Target: a maximum zone-centre phonon frequency without LO shift of 377.98 cm⁻¹, within 20.00 cm⁻¹. Candidates: 11 crystals that contain strontium. Each is calculated with PBE+D3(BJ) in CP2K, one at a time. Earlier calculations give the mean nearest-neighbour distance for each candidate. These values are listed below.

<table>
<tr><th>candidate</th><th>structure</th><th>mean nearest-neighbour distance (Å)</th></tr>
<tr><td>RbSrIBr2</td><td>P4/mmm</td><td>3.2458</td></tr>
<tr><td>SrSnTe3</td><td>P6_3/mmc</td><td>3.1736</td></tr>
<tr><td>SrSi2</td><td>P6/mmm</td><td>2.6563</td></tr>
<tr><td>Sr4GeBr4</td><td>P-43m</td><td>3.0733</td></tr>
<tr><td>SrAl4</td><td>I4/mmm</td><td>2.7729</td></tr>
<tr><td>SrAu2</td><td>P6/mmm</td><td>2.9440</td></tr>
<tr><td>SrGe2PbO6</td><td>P4/mmm</td><td>2.0942</td></tr>
<tr><td>SrSeS</td><td>Cc</td><td>2.5587</td></tr>
<tr><td>SrCaGe2O6</td><td>P4/mmm</td><td>2.0581</td></tr>
<tr><td>SrO</td><td>rock salt</td><td>2.5930</td></tr>
<tr><td>SrS</td><td>rock salt</td><td>3.0087</td></tr>
</table>

Earlier data on crystals that contain strontium show a trend. A larger mean nearest-neighbour distance mostly comes with a lower maximum zone-centre phonon frequency without LO shift.

1. SrSnTe3 is calculated first. The maximum zone-centre phonon frequency without LO shift is 175.92 cm⁻¹.
2. This is too low. A crystal with a smaller mean nearest-neighbour distance is next: SrAl4, with 2.7729 Å. It gives 376.46 cm⁻¹.

This meets the target of 377.98 cm⁻¹. The search ends here.